The goal is to find which of 9 films with (10-10) faces has an electron affinity of 3.893 eV, within 0.060 eV. The electron affinity is calculated with HSE03 in VASP, one candidate at a time. The crystal structures had been relaxed with PBEsol before these calculations. Earlier calculations give the band gap for every candidate. We collect them in the following table.

| candidate | crystal structure | film | band gap (eV) |
|---|---|---|---|
| AlGaCu2O4(10-10) | P-3m1 | 12.6 Å | 2.10 |
| Al2Ga2In2As3P3(10-10) | – | 7 Å, P at the surface | 1.76 |
| HgTe(10-10) | wurtzite | 4.0 Å | 1.44 |
| SiC(10-10) | P6_3mc | 10.7 Å, H-capped | 3.33 |
| CdTe(10-10) | wurtzite | 15.9 Å | 1.78 |
| AlF3(10-10) | R-3c | 7.1 Å | 8.00 |
| MgO(10-10) | wurtzite | 8.6 Å | 4.07 |
| InAs(10-10) | wurtzite | 14.9 Å | 0.92 |
| CuH(10-10) | wurtzite | 12.2 Å | 1.21 |

We use a trend to guide the search. For films with (10-10) faces, earlier results link a larger band gap to a smaller electron affinity in most cases.

1. For the first run, I chose AlGaCu2O4(10-10). Its calculated electron affinity is 3.546 eV.
2. The value lies below the target. A crystal with a smaller band gap is therefore next. This is InAs(10-10), at 0.92 eV. The result is 4.170 eV.
3. A straight line through the last two results puts the target at a band gap of about 1.44 eV. Of the remaining candidates, HgTe(10-10) comes nearest, with 1.44 eV. It gives 3.863 eV.

The target of 3.893 eV is met within the tolerance. The search over crystals took three runs.